The question considered here is which pressure brings the density of TiNi2Sn (Heusler) to 8.673 g/cm³, to within 0.020 g/cm³. It is answered by calculations in VASP with PBEsol. Runs were possible at 0, 2, 4, 6 and 8 GPa only, and the discussion below is confined to these settings.

The first calculation, at 8 GPa, gives 8.932 g/cm³. At 4 GPa, the calculation gives 8.756 g/cm³. This setting was selected because the preceding value was too high and because pressure raises the density.

A linear estimate based on the last two runs places the target near 2.1 GPa. The closest setting that can be used is 2 GPa, and there the result is 8.663 g/cm³. The result agrees with the target of 8.673 g/cm³ to within the tolerance, so no further runs are required.